### Finding the shear strain between [0001] and [11-20] that gives GaN (wurtzite) a target mean nearest-neighbour distance

The search looks for the shear strain between [0001] and [11-20] that brings the mean nearest-neighbour distance of GaN (wurtzite) to 1.960 Å within 0.001 Å, using PBE calculations in VASP. The available settings are 0, +1.8, +3.6 and +5.4 %. Runs at other settings are not possible.

At 0 %, the first calculation gives 1.968 Å. The value from the first run, made at an end of the range, is too high. The settings left all lie on one side. The next run uses +3.6 % and yields 1.961 Å. That is close enough to 1.960 Å, and no further runs are made.